**A screen of point defects in crystals that contain selenium for a chosen change in volume per atom**

Target: a change in volume per atom of −0.90 %, within 0.08 %, from a pool of 9 point defects in crystals that contain selenium. Each run covers one candidate, using PBE+D3(BJ) in the unnamed plane-wave code. Below, each candidate is listed with its distance to the site's neighbours from earlier calculations.

| candidate | crystal structure | defect | mean distance to neighbours (Å) |
|---|---|---|---|
| GaIn3Se4 | P3m1 | Br-doped, cell of 32 atoms | 2.821 |
| GaInSe2 | Pm | Mg-doped, cell of 32 atoms | 2.609 |
| Sb2TeSe | P3m1 | Cl-doped, cell of 48 atoms | 2.924 |
| SnSeS | P3m1 | P-doped, cell of 36 atoms | 2.617 |
| Al3Tl3TeSe5 | Cm | Ge-doped, cell of 36 atoms | 2.710 |
| HfSeS | P3m1 | Bi-doped, +1.5% biaxial strain in the (0001) plane, cell of 27 atoms | 2.960 |
| Zr3Se4S2 | P-3m1 | N-doped, cell of 36 atoms | 2.075 |
| VWSeS3 | P3m1 | Cr-doped, cell of 24 atoms | 2.370 |
| Ga2In2Se3S | P3m1 | Ge-doped, +1% biaxial strain in the (0001) plane, cell of 32 atoms | 2.602 |

Earlier results for point defects in crystals that contain selenium show that those with a larger distance to the site's neighbours mostly have a larger change in volume per atom. This guides the choice of candidates.

The first candidate is Mg-doped GaInSe2, with a change in volume per atom of 0.17 %. With the result too high, we turn to Cr-doped VWSeS3, which has a smaller distance to the site's neighbours (2.370 Å). Result: −0.86 %. This crystal is the one sought, so the search ends after two runs.